## Matching a set electron affinity within films that contain boron

The task is to find, among 14 films that contain boron, the one with an electron affinity of 2.108 eV within 0.100 eV. Calculations with PBE0@PBE in GPAW treat the candidates one by one. A separate method, PBEsol, supplies the relaxed crystal structures used here.

Earlier calculations provide the band gap of every candidate. The table shows these values.

```
candidate           crystal structure                    film  band gap (eV)
Sr2MgB2O6(100)                   C2/m                   7.9 Å            5.5
BN(110)                   zinc blende                   5.1 Å            4.7
CsBSe3(001)                    P2_1/c                   8.9 Å            3.4
AlBAs2(11-20)                     R3m                   9.2 Å            1.6
AlBN2(100)                     Pmn2_1                   9.9 Å            4.8
BAs(110)                  zinc blende                  13.5 Å            1.7
Al3In2B5N10(11-20)                  –  7 Å, In at the surface            2.5
Al2B3SbN6(11-20)                    –  9 Å, Sb at the surface            5.0
In2BN3(110)                         –  11 Å, B at the surface            1.4
InBSbP(11-20)                    P3m1                   5.8 Å            1.4
AlGaB2N4(11-20)                  P3m1                   7.2 Å            4.2
Ga2BN3(10-10)                       –   8 Å, B at the surface            4.0
Al2GaBSb2As2(010)                  Cm                  10.0 Å            1.9
Ga5B2N7(110)                        –  11 Å, B at the surface            3.3
```

In earlier results for films that contain boron, the electron affinity is mostly smaller when the band gap is larger. The candidates are chosen with this in mind. The search starts with AlBN2(100), whose electron affinity comes out at 1.571 eV. Too low. A candidate with a smaller band gap follows, namely AlGaB2N4(11-20) at 4.2 eV, and yields 2.135 eV. This crystal meets the target of 2.108 eV, so no further candidate follows.